At what biaxial strain in the (001) plane does the in-plane stress of MgCu2 (cubic Laves) come to 2.7 GPa (within 0.3 GPa)? To find out, we ran r2SCAN calculations in the unnamed plane-wave code. Only a fixed set of settings is available for runs, namely -2, -1, +1 and +2 %.

The first result, at -2 %, is -3.0 GPa. Running -1 % next gives -1.5 GPa. The choice of side comes from the fact that more stretching needs more tensile stress, and the value before it was too low.

The last two runs, joined by a straight line, point to about +1.8 %. So we take +2 %, the closest available setting, which gives 2.7 GPa. The target of 2.7 GPa is met within the tolerance, and the search ends here.